At what biaxial strain in the (0001) plane does the density of ZrHfVRe3 (P6_3mc) reach 14.78 g/cm³, to within 0.03 g/cm³? This question is addressed here by calculations with PBEsol in SIESTA. The set of settings at which calculations were possible is limited to -1.5, 0, +1.5 and +3 %.

At 0 %, the initial run yields 14.56 g/cm³. The value obtained so far is too low. Since stretching a crystal usually lowers its density, the next run uses -1.5 %, which gives 14.78 g/cm³. Since this agrees with the target of 14.78 g/cm³ to within the tolerance, the search concludes after two runs.